Which crystal, of 9 crystals that contain strontium, reaches a Young's modulus of 86.49 GPa, within 7.00 GPa? Candidates are calculated singly with PBE in the unnamed code.

Each candidate's formation energy is already known from earlier calculations, as listed below.

| candidate | formation energy (eV/atom) |
|---|---|
| BaSrZrTiO6 (F-43m) | −3.1854 |
| BaSrSi4 (C222_1) | −0.3698 |
| Sr4In2PN (Amm2) | −0.5671 |
| SrZrGa2Ag2 (Imm2) | −0.2719 |
| Sr2TiNbO6 (P4/mmm) | −3.0001 |
| BaSrGe2O6 (P4/mmm) | −2.1078 |
| SrZnO2 (Pnma) | −2.0733 |
| Sr3LiNbO6 (R-3c) | −2.7610 |
| Sr2ZrTiO6 (Amm2) | −3.1828 |

Among crystals that contain strontium, a higher formation energy has mostly gone with a lower Young's modulus in earlier results. The choice follows this trend.

For Sr2ZrTiO6, the first candidate, the Young's modulus comes out as 135.60 GPa. That is too high, so the next candidate has a higher formation energy: BaSrGe2O6, at −2.1078 eV/atom. It gives 262.41 GPa. BaSrGe2O6 breaks the rule of thumb by moving away from the target. The formation energy is not the only factor. The search continues from here. Since the value is too high, SrZrGa2Ag2 is tried next for its higher formation energy of −0.2719 eV/atom. It gives 81.08 GPa. A match. Search finished after three runs.